The aim is to establish the strain along [0001] under uniaxial stress for which the density of Ti2Ta3Nb3C4 (P3m1) lies within 0.005 g/cm³ of 9.990 g/cm³. To this end, runs at several settings were made with PBEsol in VASP 6.6.1. Only the settings -1.5, -1, -0.5 and 0 % are accessible to calculation.

A first calculation at -1.5 % yields 10.023 g/cm³. The value obtained so far is too high. Since stretching a crystal usually lowers its density, the next run is made at -1 %, which gives 9.992 g/cm³. The target is reached at -1 %, with 9.992 g/cm³. A total of two runs was needed.